Goal: find the share of Sn replaced by Hf at which SnSeS (single layer) has a mean nearest-neighbour distance of 2.5809 Å (±0.0020 Å). All runs used PET-OMAD-S in UPET 0.3.1. Runs are only available at 0, 33.3, 66.7 and 100 %.

I started at 33.3 % and got 2.5992 Å. That is too high, and one run doesn't tell which way to go, so I tried 66.7 %: 2.5804 Å.

Close enough to 2.5809 Å, so that ends the search after two runs. Interpolated, the exact value 2.5809 Å falls at about 65.8 %.